Which of 13 crystals of space group Pmm2 has a bulk modulus of 80.53 GPa, within 4.00 GPa? The bulk modulus is calculated with MACE-MPA-0 in MACE, one candidate at a time. Each candidate's volume per atom, known from earlier calculations, is given in the following table.

| candidate | volume per atom (Å³) |
|---|---|
| In3As2P | 28.6 |
| FeCo2Ni4Ag | 12.0 |
| AlGaPN | 15.3 |
| SrZr2PbO6 | 15.1 |
| TaCo8NiW2 | 11.8 |
| LiZrNbCu | 16.7 |
| NiCu2Pt | 12.7 |
| Ag3Pd3Sn2 | 17.8 |
| Ti2PdPt | 15.6 |
| Al3In3AsP5 | 23.9 |
| HfTi2Pb3O9 | 13.9 |
| ScIn5N6 | 15.9 |
| Cu3Ag3Sn2 | 17.1 |

Guiding the choice here is a trend from earlier results for crystals of space group Pmm2, in which a larger volume per atom mostly comes with a lower bulk modulus. ScIn5N6 is the first candidate. Its bulk modulus is 111.39 GPa. Since the result is too high, Ag3Pd3Sn2 is chosen for its larger volume per atom (17.8 Å³). It gives 91.11 GPa. Too high. Next comes Al3In3AsP5, whose volume per atom is larger at 23.9 Å³, and it gives 81.68 GPa. This matches the target of 80.53 GPa within the tolerance, and after three runs the crystal sought has been found.